PBE+D4 calculations in the unnamed plane-wave code are used to find the pressure at which Cd (hcp) has a change in volume per atom of −4.6 %, to within 0.2 %. Calculations can be done at 1, 2, 3 and 4 GPa only.

Run 1 at 1 GPa yields −1.7 %.

The first run used a setting at one end of the available range, and its value came out too high. Only settings on one side remain, so the next run uses 3 GPa. It gives −4.6 %.

This meets the target within the tolerance, and no further runs are needed.